One candidate at a time, LDA calculations in GPAW give the effective hole mass of 11 crystals of space group R3m, until one reaches 1.326 mₑ within 0.030 mₑ. Earlier calculations give the minimum direct gap of each candidate, listed below.

| candidate | minimum direct gap (eV) |
|---|---|
| AlBP2 | 1.553 |
| BiAsTeSe2 | 0.297 |
| CdPbSeS | 0.770 |
| GaInTeSe | 0.312 |
| HfGeO3 | 3.551 |
| Hf2GeN4 | 0.716 |
| GaBAsP | 1.175 |
| Ga2SeS | 1.086 |
| MoTeS | 1.279 |
| HfSnO3 | 2.663 |
| GaSe | 0.745 |

For crystals of space group R3m, earlier results show minimum direct gaps and effective hole masses rising together in most cases, and the choice of candidates follows this.

The effective hole mass of Ga2SeS, the first candidate, comes out as 0.275 mₑ. The value is below the target. A candidate with a larger minimum direct gap, HfGeO3 at 3.551 eV, gives 1.329 mₑ. With the target of 1.326 mₑ met within tolerance, this crystal ends the search. In total, two runs were made.